Which of 10 films that contain tellurium has an ionisation energy of 5.69 eV, within 0.09 eV? To find out, I calculated the ionisation energy with HSE06@PBE in GPAW for one candidate after another. The geometries were relaxed with PBEsol in a separate step before I ran these calculations. Here are the candidates with their band gap, as found in earlier calculations:

\begin{tabular}{lrrr}
\hline
candidate & crystal structure & film & band gap (eV) \\
\hline
GaAgTeSe(010) & Cc & 4.3 Å & 2.864 \\
RbAuTe(001) & Pmma & 7.2 Å & 1.813 \\
Zn2HgTe2Se(100) & Imm2 & 8.6 Å & 1.941 \\
Li2Te(111) & antifluorite & 7.4 Å & 3.730 \\
ZnCdTe2(110) & – & 9 Å, Te at the surface & 2.378 \\
K4TeSe(11-20) & R-3m & 11.1 Å & 2.508 \\
Zn2TeSe(11-20) & R3m & 6.2 Å & 2.447 \\
MgCdTeS(11-20) & P3m1 & 4.3 Å & 3.489 \\
TlBiTe2(11-20) & R-3m & 9.0 Å & 1.011 \\
Zn2Te3O8(001) & C2/c & 11.5 Å & 4.808 \\
\hline
\end{tabular}

I chose candidates using a trend from earlier results for films that contain tellurium. Within this group, a larger band gap is mostly accompanied by a higher ionisation energy.

First I calculated Zn2Te3O8(001) and got 7.03 eV.

The result was above the target, so the next run was MgCdTeS(11-20), with its smaller band gap of 3.489 eV. It gave 6.64 eV.

To bring the value down, I turned to a crystal with a smaller band gap. That was Zn2TeSe(11-20), at 2.447 eV, which gave 5.94 eV.

Following a straight line through the last two results leads to a band gap of about 2.075 eV. I ran Zn2HgTe2Se(100), the nearest remaining candidate at 1.941 eV, and obtained 5.69 eV.

The value is close enough to 5.69 eV, so this crystal is the one I wanted, found after four runs.